Among 11 films that contain oxygen, we look for an electron affinity of 6.5 eV, within 0.2 eV. Calculations with PBEsol in CP2K handle one candidate at a time. Before these calculations, the structures had already been relaxed with PBE.

For each candidate, the band gap comes from earlier calculations. They are listed below.

\begin{tabular}{lrrr}
\hline
candidate & crystal structure & film & band gap (eV) \\
\hline
HfTiO4(010) & Pc & 10.0 Å & 3.0 \\
LiBiO3(11-20) & R-3c & 5.5 Å & 0.4 \\
MgZnCd2S2O2(110) & Amm2 & 8.7 Å & 1.2 \\
Mg5ZnO6(100) & C2/m & 12.8 Å & 3.0 \\
RbBiO2(001) & C2/c & 7.6 Å & 1.9 \\
CdSnO3(001) & C2/m & 14.4 Å & 0.8 \\
In2O3(10-11) & R-3c & 4.6 Å & 1.0 \\
LuTaO4(001) & P2/c & 5.2 Å & 3.2 \\
SrMoO4(001) & I4\_1/a & 6.1 Å & 3.8 \\
LaCuSeO(100) & P4/nmm & 8.1 Å & 1.4 \\
HfSnO4(010) & Cmmm & 10.3 Å & 0.9 \\
\hline
\end{tabular}

For films that contain oxygen, the band gap and the electron affinity tend to move in opposite directions. Earlier results show that a larger band gap mostly means a smaller electron affinity. The search follows that hint. Starting with LiBiO3(11-20), we get 6.8 eV. This is above the target. A candidate with a larger band gap should help, and CdSnO3(001) has one, at 0.8 eV. Its result is 6.5 eV. That makes this crystal the answer. It took two runs to find it.